My goal was a mean nearest-neighbour distance of 2.8091 Å for PdSn4 (Ccce), within 0.0006 Å, by adjusting the strain along [001] under uniaxial stress. I did the calculations in SevenNet at the SevenNet-l3i5 level. The settings available to me are -1.5, -1, -0.5 and 0 %, and nothing in between.

I began with 0 %, which gave 2.8174 Å.

The value so far was too high. Since stretching a crystal usually moves its atoms apart, I knew which side to go to, and the next run at −1 % gave 2.8095 Å. This meets the target of 2.8091 Å within the tolerance, and I ended the search after two runs.